I looked for a crystal among 13 crystals of space group P4/mmm whose Fermi velocity is 7.0 ×10⁵ m/s to within 0.3 ×10⁵ m/s, computing one at a time with PBEsol in PySCF 2.15.1. Relaxation was done separately, with r2SCAN. For all candidates the mean atomic mass is known already:

```json
[
  {"candidate": "CdHgS2", "mean atomic mass (u)": 94},
  {"candidate": "MnIn2", "mean atomic mass (u)": 95},
  {"candidate": "LaInN2", "mean atomic mass (u)": 70},
  {"candidate": "ZnSnSe2", "mean atomic mass (u)": 86},
  {"candidate": "MnAl2", "mean atomic mass (u)": 36},
  {"candidate": "AuSn", "mean atomic mass (u)": 158},
  {"candidate": "Ga2Cu", "mean atomic mass (u)": 68},
  {"candidate": "HgCdTe2", "mean atomic mass (u)": 142},
  {"candidate": "VO2F", "mean atomic mass (u)": 25},
  {"candidate": "HgCdSe2", "mean atomic mass (u)": 118},
  {"candidate": "MnGa2", "mean atomic mass (u)": 65},
  {"candidate": "HgSnSe2", "mean atomic mass (u)": 119},
  {"candidate": "CdSnSe2", "mean atomic mass (u)": 97}
]
```

Going by past results for crystals of space group P4/mmm, those with a higher mean atomic mass mostly show a higher Fermi velocity, and the candidate is chosen accordingly. The first candidate is LaInN2, with a Fermi velocity of 3.1 ×10⁵ m/s. As the value fell short of the target, HgCdSe2, whose mean atomic mass is higher at 118 u, was calculated next and gave 6.0 ×10⁵ m/s. A linear estimate from the last two points gives a mean atomic mass of about 135 u. HgCdTe2 (142 u) is nearest and gives 6.9 ×10⁵ m/s. So this one matches 7.0 ×10⁵ m/s, and the search ends here.